### Tuning the maximum zone-centre phonon frequency without LO shift of W3MoS8 (R3m) by biaxial strain in the (0001) plane

Target: maximum zone-centre phonon frequency without LO shift of 447.34 cm⁻¹ for W3MoS8 (R3m), within 0.50 cm⁻¹. Setting to vary: biaxial strain in the (0001) plane. Calculations with PBE+D3(BJ) in VASP 6.6.1. Settings are limited to -2.25, -1.5, -0.75 and 0 %. Other values cannot be run.

Started at -2.25 %. Result: 453.78 cm⁻¹. The value from the first run was too high. That run was already at an end of the available settings. So the search moves to the one side left. Next is -0.75 %, with 447.20 cm⁻¹. The result is within the tolerance. The search is finished after two runs. Interpolation puts exactly 447.34 cm⁻¹ at roughly -0.782 %.